Selecting among crystals with the zinc-blende structure by electronic permittivity

Out of 14 crystals with the zinc-blende structure, one with an electronic permittivity of 6.042 is wanted, within 0.200. The electronic permittivity of each candidate is calculated separately, with PBE in VASP 6.6.1. Earlier calculations give the band gap of each candidate, as listed below.

| candidate | band gap (eV) |
|---|---|
| TlF | 3.178 |
| GaN | 1.544 |
| CaS | 3.628 |
| TlBr | 2.952 |
| GaP | 1.578 |
| BN | 4.450 |
| AgI | 1.345 |
| ZnS | 2.015 |
| MgSe | 2.541 |
| TlCl | 3.258 |
| MgS | 3.378 |
| ScAs | 1.569 |
| BeTe | 2.020 |
| AlN | 3.306 |

The selection is guided by a trend seen in earlier results for crystals with the zinc-blende structure: a larger band gap mostly comes with a lower electronic permittivity. First, GaP is calculated, giving 10.640. That is too high. A candidate with a larger band gap is needed, so CaS (3.628 eV) comes next and gives 3.598. A linear estimate puts the target at a band gap of about 2.917 eV. Of the remaining crystals, TlBr comes closest with 2.952 eV, and its calculation gives 3.114. With TlBr, the value moved away from the target despite the rule of thumb, so the band gap is not the whole story. The search carries on from here. Since the value is too low, the next choice is ZnS, with a smaller band gap of 2.015 eV. The result is 5.923. This is the crystal the search was looking for.